The task: find one of 10 crystals that contain aluminium whose mean nearest-neighbour distance is 2.43 Å, within 0.02 Å. We calculate candidates one by one with r2SCAN in VASP.

The table gives the known mean atomic mass of each candidate.

| candidate | structure | mean atomic mass (u) |
|---|---|---|
| AlIn2As3 | Imm2 | 80.2 |
| Al2GaAuSb4 | Cm | 101.0 |
| BaTiAl2O6 | I-42m | 33.5 |
| AlB2N3 | Imm2 | 15.1 |
| Al3InAs2N2 | P-4m2 | 46.7 |
| Zr5AlSiC3 | R3m | 54.7 |
| LaSc2AlO6 | P4/mmm | 35.2 |
| LaSc4AlN6 | C2/m | 35.8 |
| Al4SbAs2P | Pmm2 | 51.3 |
| ScAlO3 | R-3 | 24.0 |

For crystals that contain aluminium, earlier results link the two properties: when the mean atomic mass is higher, the mean nearest-neighbour distance is mostly larger. We choose candidates with this in mind.

The search begins with LaSc4AlN6, at a mean nearest-neighbour distance of 2.16 Å. This is too low. So we pick a crystal with a higher mean atomic mass: Zr5AlSiC3, with 54.7 u. It gives 2.43 Å. This crystal meets the target. No further calculation is needed.